We looked for the strain along [1-100] under uniaxial stress that brings the volume per atom of ScGe2SbTe5 (P3m1) to 29.02 Å³ (tolerance 0.02 Å³), calculating with rev-vdW-DF2 in VASP. Only -1, 0, +1 and +2 % can be used as settings for the runs.

We started at +1 %, which gives 29.29 Å³. Stretching a crystal usually gives it more volume, as is well established. With the value too high, the search moves to 0 % and obtains 29.16 Å³. Drawing a straight line through the last two results suggests about -1.1 %. The nearest setting we can use is -1 %, giving 29.02 Å³. That is within the tolerance of the target, so the search stops here.